### Finding the thickness of a film with (001) faces that gives MoSi2 (I4/mmm) the required mean nearest-neighbour distance

This search finds the thickness of a film with (001) faces that brings the mean nearest-neighbour distance of MoSi2 (I4/mmm) to 2.492 Å, with a tolerance of 0.004 Å. All runs were done with PBE in Quantum ESPRESSO 7.5. Only the settings 3.9, 7.9, 11.8 and 15.7 Å can be used here, so any value in between has to be judged from these runs.

Starting at 15.7 Å, we obtain 2.572 Å. Starting from an extreme setting, the first result was too high. Settings on that side are exhausted by definition, so we move inward to 7.9 Å. The result there is 2.537 Å.

Right direction, not far enough. At 3.9 Å, further along, we get 2.493 Å. This is acceptably close to the target of 2.492 Å, so the search is complete.